Finding a given effective hole mass among crystals of space group I-4

We look for an effective hole mass of 1.77 mₑ, within 0.07 mₑ, among 9 crystals of space group I-4. Each candidate gets its own GLLB-SC calculation in GPAW. Structure relaxation was done separately, with PBEsol. Below are the candidates with their band gap, taken from earlier calculations.

| candidate | band gap (eV) |
|---|---|
| CdHgSnS4 | 2.1 |
| HfTiS4 | 3.0 |
| CdHgSnTe4 | 0.5 |
| LiZnPO4 | 7.4 |
| CdGePbTe4 | 0.6 |
| HfSi5N8 | 5.6 |
| Si4PbC5 | 3.2 |
| CdHgSnSe4 | 1.1 |
| TiZnCdSe4 | 1.6 |

For crystals of space group I-4, band gap and effective hole mass mostly rise together in earlier results. A larger band gap thus points to a larger effective hole mass. This rule is limited to crystals of space group I-4.

The search begins with TiZnCdSe4. The result is 0.82 mₑ. The result is below the target, so we pick a crystal with a larger band gap. This is Si4PbC5, with 3.2 eV. It yields 0.54 mₑ. The result for Si4PbC5 moved away from the target, against the rule of thumb. So the band gap is not all that counts. The search continues. Since the result is too low, the next choice is HfSi5N8, with a larger band gap of 5.6 eV. The calculation gives 1.73 mₑ. This crystal is the one we were looking for. The search ends after three runs.